This section finds the share of In replaced by Ga giving InN (zinc blende) a transverse speed of sound of 3.75 km/s, within 0.07 km/s, using r2SCAN calculations in the unnamed code. The data set contains runs at 0, 25, 50, 75 and 100 % and at no other settings.

Run 1: 25 %, result 3.11 km/s.

This is too low. A single run does not show which direction raises the value, so a second run is made at 75 %. It gives 3.80 km/s.

The result matches 3.75 km/s within the tolerance. The search ends after two runs.

Interpolating between the calculated points gives about 71.4 % for exactly 3.75 km/s.